Calculations with PET-MAD-S 1.6 in UPET are used to find the share of Sn replaced by Ca at which SnSe (rock salt) has a Poisson's ratio of 0.2803, within 0.0010. No settings other than 0, 25, 50, 75 and 100 % can be used for runs.

At 100 %, a value of 0.2220 is obtained in the first run. The first run was made at one end of the available settings, and its value was too low. Only settings on one side remain, so 50 % was run next. It gave 0.2639. A straight-line estimate through the last two points gives about 30 %. The nearest available setting is 25 %, and it yields 0.2770. Since the target was approached but not reached, the next run is made further on, at 0 %, giving 0.2802. The target of 0.2803 is thereby met within the tolerance. No further runs are needed.